## Searching over the strain along [111] under uniaxial stress for a wanted volume per atom of CoSi2 (fluorite)

The task is to find the strain along [111] under uniaxial stress at which CoSi2 (fluorite) has a volume per atom of 12.917 Å³. A deviation of 0.008 Å³ is allowed. Each run uses PBE in VASP. Only a fixed set of settings is available. These are -1, 0, +1 and +2 %.

The first run is at 0 %. It gives 12.817 Å³. So far the result is too low. Since stretching a crystal usually gives it more volume, we move to +1 %. The result is 12.872 Å³. By a straight line through the last two points, the target lies at about +1.8 %. We run at +2 %, the nearest setting. This gives 12.922 Å³. This result matches 12.917 Å³ within the tolerance. So the search is complete.